This entry documents a search for the pressure at which KNaO (half-Heusler) attains a lattice parameter a of 5.83 Å (tolerance 0.03 Å), using PBE+D3(BJ) in CP2K. Results exist for the settings 0, 5, 10, 15 and 20 GPa only. Intermediate settings were not computed.

A first calculation at 0 GPa gives 6.02 Å.

As pressure usually shortens the lattice parameters, and the value obtained so far was too high, the search continued with 10 GPa. The result was 5.66 Å.

From the last two points, a linear estimate puts the target at roughly 5.3 GPa. The nearest setting is 5 GPa, where the result is 5.81 Å.

The result is close enough to 5.83 Å, so no further runs are needed. The search took three runs.